Finding the biaxial strain in the (0001) plane that gives InSe (P-6m2) the wanted band gap

For InSe (P-6m2), the task is to tune the biaxial strain in the (0001) plane until the band gap is 0.360 eV to within 0.040 eV. The calculations were done with r2SCAN+D3(BJ) in VASP 6.6.1. We can only run at -1.2, 0, +1.2 and +2.4 %, which means the closest match among those is the best we can report.

First run: 0 %, giving 0.821 eV. The value is above the target, but a single run doesn't show the direction. A second run at +1.2 % gives 0.581 eV. A straight line through the last two runs hits the target at about +2.3 %. The nearest setting available is +2.4 %, which gives 0.351 eV. This one is inside the tolerance, which ends the search.